### Biaxial strain in the (0001) plane as a control on the strain normal to the plane of TiNiO3 (R3c)

My aim in this section is to find the biaxial strain in the (0001) plane at which TiNiO3 (R3c) attains a strain normal to the plane of 1.636 %, to within 0.200 %. The calculations were done with PET-OMat-S, using UPET. Calculations are available only at the following settings: -2, -1, +1 and +2 %.

The run at +2 %, with which I began, gives −1.737 %.

The search has so far produced a value that is too low. As a crystal that is stretched in a plane usually gets thinner across it, the setting to try next is −1 %. Its result is 0.855 %.

The straight line through the previous two results meets the target near −1.9 %. I chose −2 % as the closest setting and obtained 1.736 %.

That is close enough to 1.636 %, and the search is complete.